Using CP2K with PBE, we search for the biaxial strain in the (001) plane at which the minimum direct gap of Sc3Al2N5 (Immm) equals 1.07 eV to within 0.01 eV. Before these calculations, the structures were relaxed with a different method, PBEsol. We are restricted here to a fixed set of settings, namely -1, -0.5, 0, +0.5 and +1 %.

A first run at 0 % gives a value of 1.05 eV.

This is too low, and a single run does not tell us which way to go, so we make a second run at +0.5 %. It gives 1.07 eV. With this, the target of 1.07 eV is met within the tolerance, and we stop.